Our candidates are 15 crystals that contain phosphorus. The goal is a bulk modulus of 74.72 GPa, within 2.00 GPa. Each calculation uses PET-OMAD-S in UPET 0.3.1 and covers one crystal. Here is the volume per atom of each candidate, as found in earlier calculations.

```
candidate,volume per atom (Å³)
In4AsP3 (I-42m),26.08
Al2AsP (P2_13),19.76
Al4SbAsP2 (Cm),22.99
Ga6SbAsP4 (C222),21.77
AlIn2Sb2P (Imm2),29.28
Ga3Sb2P5 (R3m),21.42
Ga2In2SbP3 (Cmm2),24.67
Ga2SbP (I-42d),23.79
Ga2In2Sb3P (Cmm2),29.06
BaPd2P2 (I4/mmm),18.37
InP (zinc blende),25.42
AlPO4 (I-4),15.79
B5Sb2P3 (R3m),13.95
Al2Ga4As3P2N (C2),19.39
AlGa2InP4 (I-42m),21.42
```

Earlier results for crystals that contain phosphorus show that those with a larger volume per atom mostly have a lower bulk modulus. We use this to guide the choice. We start with Ga2In2Sb3P. The result is 49.63 GPa. Too low. The next candidate should have a smaller volume per atom. We choose Ga2In2SbP3, whose volume per atom is 24.67 Å³, and get 62.36 GPa. A straight line through the last two results puts the target at a volume per atom of about 20.41 Å³. Of the crystals left, Al2AsP comes nearest, at 19.76 Å³. It gives 73.73 GPa. That is close enough to 74.72 GPa. This crystal is the one we wanted.